This search covers 13 crystals that contain tungsten. The goal is a bulk modulus of 55 GPa, within 1 GPa. Each candidate is calculated in turn with PBE+D3(BJ) in GPAW. For reference, the table gives the formation energy of all candidates. The numbers are from earlier calculations.

```
candidate          formation energy (eV/atom)
W3MoTe2Se6 (Pmm2)                       -0.46
WMoO4 (P-6m2)                           -1.90
NbWSe2S2 (P3m1)                         -0.88
WSe2 (P6_3/mmc)                         -0.56
Cu2WSe2S2 (P2)                          -0.34
WMo3S8 (P-6m2)                          -1.01
WS2 (P6_3/mmc)                          -0.96
W2TeS3 (Pmc2_1)                         -0.72
WSeS (P-6m2)                            -0.75
Cu2WSe2S2 (Fmm2)                        -0.35
WMoS4 (P-6m2)                           -0.99
Au2WS4 (P-42m)                          -0.22
WSeS (P6_3mc)                           -0.76
```

Among crystals that contain tungsten, a higher formation energy usually goes with a lower bulk modulus. The search uses this to pick the next candidate. Candidate one is WMo3S8. Its calculated bulk modulus is 63 GPa. The value is too high. The next crystal, NbWSe2S2, has a higher formation energy of -0.88 eV/atom. The result is 59 GPa. From a straight line through the last two results, the formation energy should be about -0.75 eV/atom. WSeS (P-6m2), with -0.75 eV/atom, is the nearest one left. It gives 62 GPa. The result for WSeS (P-6m2) moved away from the target, against the rule of thumb. So the formation energy is not all that counts. The search goes on. Since the result is above the target, I moved to a higher formation energy and took WSe2 (-0.56 eV/atom), which gave 58 GPa. The linear estimate for the formation energy is about -0.42 eV/atom. Of the remaining crystals, W3MoTe2Se6 is closest, at -0.46 eV/atom. The value is 55 GPa. This crystal meets the target. No further candidates were checked.